### Finding the shear strain between [001] and [010] at which SiGe3 (Cm) reaches a target mean nearest-neighbour distance

Calculations with PBE in the unnamed plane-wave code were used to determine the shear strain between [001] and [010] at which SiGe3 (Cm) attains a mean nearest-neighbour distance of 2.4221 Å, within 0.0020 Å. Only the settings 0, +2.25, +4.5 and +6.75 % are accessible in the present set of runs.

At 0 %, the initial calculation yields 2.4409 Å. +2.25 % was tried next, because the first run, made at the end of the range of settings, gave a value that was too high and left candidates on one side only. It gave 2.4342 Å. The linear estimate from the last two runs is about +6.3 %. Choosing the nearest setting, +6.75 %, gives 2.4191 Å. The target lies between the results at +2.25 % and +6.75 %, so +4.5 % was tried next. It gives 2.4272 Å. The search ended without a match. Although the target of 2.4221 Å falls between the results for +4.5 % and +6.75 %, which are adjacent settings, both lie outside the tolerance. Of the two, +6.75 % comes closest (2.4191 Å). A straight line between them reaches the target at roughly +5.9 %.

All calculations from this search appear in the following table, in the order in which they were run.

| strain (%) | mean nearest-neighbour distance (Å) |
|---|---|
| 0 | 2.4409 |
| 2.25 | 2.4342 |
| 6.75 | 2.4191 |
| 4.5 | 2.4272 |